At which pressure does the volume per atom of ScZnAlC2 (P-4m2) come to 12.79 Å³, within 0.05 Å³? The question is addressed by calculations with MACE-MPA-0, carried out in MACE 0.3.16. Runs can be carried out at 0, 4, 8 and 12 GPa, and at no other settings.

The first run, at 0 GPa, gives 13.55 Å³. As the result is too high and pressure lowers the volume per atom, the search moves to 8 GPa. That run gives 12.78 Å³. The result is close enough to the target value of 12.79 Å³, so the search ends after two runs. An interpolation between the calculated points places exactly 12.79 Å³ at about 7.90 GPa.